### Screening crystals of space group R-3 for a target formation energy

Which of 13 crystals of space group R-3 reaches a formation energy of −1.81 eV/atom, within 0.10 eV/atom? Candidates are calculated one after another with r2SCAN in GPAW. Candidates and their mean atomic mass, known beforehand:

| candidate | mean atomic mass (u) |
|---|---|
| ScAlO3 | 23.99 |
| TiCoO3 | 30.96 |
| TiZnBr6 | 74.08 |
| TlMo6Te8 | 120.06 |
| MgSiO3 | 20.08 |
| Ni3PtAs8 | 80.88 |
| La3Pd2 | 125.91 |
| TiZnF6 | 28.40 |
| KSbO3 | 41.77 |
| LaSn2BiO6 | 68.13 |
| TiFeBi2O6 | 61.77 |
| ScInO3 | 41.55 |
| TiZnCl6 | 40.74 |

Earlier results for crystals of space group R-3 show that those with a higher mean atomic mass mostly have a higher formation energy. This guides the choice of the next candidate.

First run: TiZnF6, giving −3.26 eV/atom. TiZnBr6 follows, chosen for its higher mean atomic mass of 74.08 u. Result: −1.26 eV/atom. A straight-line estimate gives a mean atomic mass of about 61.52 u. Of the remaining candidates, TiFeBi2O6 at 61.77 u is nearest. Result: −1.85 eV/atom. The result lies within the tolerance, so the search stops at this crystal.